Band gap across crystals of four elements

Which of 16 crystals of four elements has a band gap of 0.9 eV, within 0.1 eV? Candidates are calculated one at a time with revPBE in GPAW. For the structures, a prior LDA relaxation was used. Candidates and their known mean atomic mass:

| candidate | structure | mean atomic mass (u) |
|---|---|---|
| Mn2CoIrSi2 | Pmc2_1 | 69.53 |
| CoNiPtSi6 | Imm2 | 53.47 |
| ZnCd2SeS2 | Cm | 72.22 |
| CoNiIrSi6 | Imm2 | 53.15 |
| Y6GaPbC2 | P4/mmm | 83.44 |
| Y6AlPbC2 | P4/mmm | 79.16 |
| AlGaPN | P3m1 | 35.42 |
| ZnCdHgS3 | Imm2 | 79.09 |
| ZnCr6GeC2 | P4/mmm | 47.40 |
| Mg3Cd4HgTe8 | Pm | 109.00 |
| SrCaSn2O6 | Imm2 | 46.11 |
| ZrSiN2O | Cc | 32.66 |
| TiSiN2O | Cc | 23.99 |
| SiGeN2O | Cc | 28.95 |
| Ba2ZnMoO6 | Fm-3m | 53.20 |
| Y3Al2In3N8 | Cm | 48.57 |

Earlier results for crystals of four elements show that those with a higher mean atomic mass mostly have a smaller band gap. This guides the choice among the candidates. For Ba2ZnMoO6, the first candidate, the calculated band gap is 2.2 eV. The result lies above the target, so the search moves to a higher mean atomic mass. ZnCd2SeS2, at 72.22 u, gives 1.3 eV. The linear estimate from the last two results is a mean atomic mass of about 80.67 u. Of the crystals left, Y6AlPbC2, at 79.16 u, is nearest, and it gives 0.0 eV. The two most recent results, joined by a straight line, point to a mean atomic mass of roughly 74.36 u. ZnCdHgS3, with 79.09 u, is the nearest remaining candidate, and its calculation gave 0.9 eV. Close enough to 0.9 eV. This crystal is the one, found after four runs.